SiGe (Ama2): finding the right share of Ge replaced by C for a target lattice parameter b

We want the lattice parameter b of SiGe (Ama2) at 9.69 Å, within 0.10 Å, and need the share of Ge replaced by C that gets us there. Method: PBE, program: GPAW. The available settings are limited to 0, 25, 50, 75 and 100 %, and the answer must be sought among these.

We started at 100 % and got 9.14 Å.

First run was at the edge of the available settings, and the value fell short. That leaves only settings on one side to try. Running 75 % next: 9.64 Å.

This falls within the tolerance of the target, and the search ends after two runs.